**A crystal with a specified band gap from among crystals that contain tin**

Among 11 crystals that contain tin, we searched for one with a band gap of 4.204 eV, within 0.100 eV, calculating one candidate at a time with VASP at the LAK level. The crystal structures used in these calculations had previously been relaxed at the r2SCAN level.

The previously known mean atomic masses of the candidates are collected in the following table.

<table>
<tr><th>candidate</th><th>structure</th><th>mean atomic mass (u)</th></tr>
<tr><td>Cu2SnS3</td><td>Cm</td><td>57</td></tr>
<tr><td>MgSn2O3</td><td>P3m1</td><td>52</td></tr>
<tr><td>Sn3N4</td><td>Fd-3m</td><td>59</td></tr>
<tr><td>NiAuSn8</td><td>C222</td><td>121</td></tr>
<tr><td>Ge4Sn</td><td>C2/m</td><td>82</td></tr>
<tr><td>YVNi2Sn2</td><td>R3m</td><td>82</td></tr>
<tr><td>IrSnSe</td><td>P2_1/c</td><td>130</td></tr>
<tr><td>Sr4AlIn3Sn4</td><td>P3m1</td><td>100</td></tr>
<tr><td>SiGe2SnO8</td><td>Pmmm</td><td>35</td></tr>
<tr><td>Cu3Ag3Sn2</td><td>Pm</td><td>94</td></tr>
<tr><td>Si3SnO8</td><td>P-4m2</td><td>28</td></tr>
</table>

The choice among the candidates is guided by earlier results for crystals that contain tin, in which a higher mean atomic mass mostly came with a smaller band gap.

The first candidate is IrSnSe, with a calculated band gap of 0.667 eV.

As the result is too low, MgSn2O3 was taken next because of its lower mean atomic mass, 52 u, and it gives 1.538 eV.

Being too low, this led us to a candidate with a lower mean atomic mass, namely Si3SnO8 (28 u), for which the calculation gives 4.188 eV.

The search therefore ends with this crystal, which is the one that was sought.